### The Debye temperature of crystals of three elements: a targeted search

Which of 14 crystals of three elements has a Debye temperature of 382 K, within 20 K? The candidates are calculated one by one with PBEsol in VASP 6.6.1. Values of the volume per atom, known from earlier calculations, are tabulated below for all candidates.

\begin{tabular}{lrr}
\hline
candidate & structure & volume per atom (Å³) \\
\hline
AlBP2 & P-4m2 & 15.7 \\
Sc4CuAg3 & Im-3m & 18.7 \\
Ga2BAs3 & P3m1 & 19.6 \\
RbTlH2 & P4/mmm & 19.6 \\
SrAs2O6 & P-31m & 12.6 \\
SrGa2Pt3 & P6/mmm & 18.1 \\
ScBS3 & R-3c & 18.7 \\
SiGe3C4 & P-43m & 11.5 \\
Si3SnO8 & Cmmm & 8.9 \\
Si2N2O & Imm2 & 12.1 \\
Y2InN3 & Immm & 13.8 \\
YZrHf2 & Pmm2 & 23.5 \\
ZrCoP & half-Heusler & 14.9 \\
K4BeP2 & R-3m & 31.3 \\
\hline
\end{tabular}

The choice is guided by earlier results for crystals of three elements, in which those with a larger volume per atom mostly have a lower Debye temperature.

1. Starting with SiGe3C4, the calculation gives a Debye temperature of 796 K.
2. This is too high, so a crystal with a larger volume per atom is taken next: Ga2BAs3, whose volume per atom is 19.6 Å³. It gives 385 K.

The search is complete, since this crystal meets the target, 382 K.